# Finding the right elastic constant C11 among crystals of four elements

Here we search 10 crystals of four elements for an elastic constant C11 of 164.42 GPa. The tolerance is 10.00 GPa. We calculate one candidate after the other with MACE-MPA-0 in MACE.

We already know the volume per atom of each candidate from earlier calculations:

| candidate | structure | volume per atom (Å³) |
|---|---|---|
| ZnBeCdSe3 | P3m1 | 23.5 |
| Mg3Si2GeP6 | P31m | 22.1 |
| Si5Ge2SnC4 | R3 | 14.6 |
| MgZnGe2Sb4 | I-4 | 30.8 |
| ScAl2InN4 | I-4 | 12.7 |
| KGdSn2O6 | P4/mmm | 13.5 |
| InAgSO | R3m | 16.9 |
| YbLaTi2O6 | P4/mmm | 11.9 |
| Zn2AlAgTe4 | I-42m | 30.7 |
| Nb2W3C2N3 | P-6m2 | 10.4 |

Earlier results for crystals of four elements link the two properties the opposite way: a larger volume per atom mostly comes with a lower elastic constant C11. This holds for crystals of four elements, and we use it to guide the choice.

First up is KGdSn2O6, with an elastic constant C11 of 276.88 GPa. That is too high. So next we pick a crystal with a larger volume per atom: InAgSO, at 16.9 Å³. It gives 135.74 GPa. From the last two results, a straight line points to a volume per atom of roughly 16.2 Å³. We take Si5Ge2SnC4, with 14.6 Å³, as the closest. It gives 196.09 GPa. So far the results point to a window. The wanted crystal should have its volume per atom between 14.6 Å³ and 16.9 Å³. That follows from the data and from the rule we searched by. But no untried candidate sits in that window, so the search closes empty. Closest so far: InAgSO, with 135.74 GPa.